# Which of the films that contain phosphorus has the wanted electron affinity

Which of 14 films that contain phosphorus has an electron affinity of 4.62 eV, within 0.10 eV? Candidates are calculated one at a time with PBE in CP2K. Relaxation of the structures was done separately, with PBEsol, ahead of these runs.

From earlier runs, the band gap of each candidate is as follows.

| candidate | crystal structure | film | band gap (eV) |
|---|---|---|---|
| Al3As2P(11-20) | P3m1 | 5.9 Å | 0.28 |
| K4HgP2(11-20) | R-3m | 14.0 Å | 0.54 |
| Ag3PS4(100) | Pmn2_1 | 3.8 Å | 1.80 |
| Al2In3SbP4(010) | Cm | 4.1 Å | 1.74 |
| Al5As3P2(010) | Cm | 5.9 Å | 0.29 |
| In3AsPN(11-20) | P3m1 | 6.0 Å | 0.53 |
| Al2SbP(11-20) | P3m1 | 4.1 Å | 1.70 |
| GaIn2P3(100) | Imm2 | 8.1 Å | 1.34 |
| Ga5SbAs2P2(100) | I-4m2 | 4.0 Å | 0.78 |
| In6AsP5(010) | Cm | 18.8 Å | 0.87 |
| SrCaPBr(110) | P4/mmm | 9.2 Å | 0.86 |
| AlBP2(11-20) | R3m | 8.8 Å | 0.43 |
| Al6SbAs3P2(10-10) | P31m | 12.0 Å | 1.58 |
| GaP(110) | zinc blende | 11.6 Å | 1.10 |

Among films that contain phosphorus, a larger band gap has mostly gone with a smaller electron affinity in earlier results, so the choice is made with that in mind.

1. Ga5SbAs2P2(100) is calculated first and gives 3.83 eV.
2. The result lies below the target, so the search moves to a smaller band gap. Al3As2P(11-20), at 0.28 eV, gives 5.22 eV.
3. A linear estimate from the last two results places the target near a band gap of 0.50 eV. The closest remaining candidate is In3AsPN(11-20) (0.53 eV), which gives 4.49 eV.
4. Too low. Next is AlBP2(11-20), which has a smaller band gap (0.43 eV), giving 4.64 eV.

This is the crystal we were looking for, so the search stops here.